Target: an elastic constant C11 of 381 GPa, within 10 GPa. Candidates: 14 crystals that contain oxygen. Each is calculated in turn with SevenNet-0 in SevenNet. The volume per atom of each candidate is known from earlier calculations. The table lists them.

```
candidate           volume per atom (Å³)
MgCuO3 (R-3)                       9.992
LaGa2BiO6 (P-3m1)                 14.161
MgGeO3 (R-3)                      10.103
LaScIn2O6 (R3)                    13.851
Ca2VMnO6 (P4/mmm)                 11.347
Ba2CoNiO5 (P4/mmm)                14.222
Ca2TaSnO6 (P4/mmm)                13.481
MgZrAl2O6 (P4/mmm)                 9.800
CuSnO3 (R-3)                      11.653
LaNbSn2O6 (R-3)                   15.947
Zr2HfMoO8 (P-4m2)                 11.234
ZrO2 (P4_2/mnm)                   13.350
Zr4C3O (R-3m)                     12.930
RbLiSO (P3m1)                     24.559
```

For crystals that contain oxygen, earlier results indicate that the elastic constant C11 is mostly lower where the volume per atom is larger. The search uses this to decide which candidate to try.

1. ZrO2 is calculated first. It gives 216 GPa.
2. That is too low. So the next candidate has a smaller volume per atom: MgZrAl2O6, with 9.800 Å³. It gives 387 GPa.

This is the one that was looked for, with the target of 381 GPa met.